For AlNi2Ag (F-43m), we searched for the pressure yielding a volume per atom of 12.2 Å³ within 0.1 Å³, with each run calculated at the CHGNet 0.3.0 level in the chgnet package. Runs can be carried out only at 0, 3, 6 and 12 GPa, with no intermediate settings.

At 3 GPa, the initial run returns 12.8 Å³.

With the current value too high, the choice of the next setting follows from the fact that pressure lowers the volume per atom. Accordingly, 12 GPa is calculated next and yields 12.3 Å³.

This agrees with the target of 12.2 Å³ within the tolerance, and the search therefore ends here.